At which biaxial strain in its plane does the band gap of Bi5SbS9 (single layer) reach 0.734 eV, within 0.010 eV? We answered this with calculations using PBE in CP2K. Calculations are available only at 0, +1, +2 and +3 %, so the answer is limited to these settings.

The search began at 0 %, where the value is 0.910 eV.

With the first run at an extreme setting giving too high a value, there was only one way to go, and +2 % was run next, giving 0.740 eV. This lies within the tolerance around the target of 0.734 eV, so the search ends after two runs.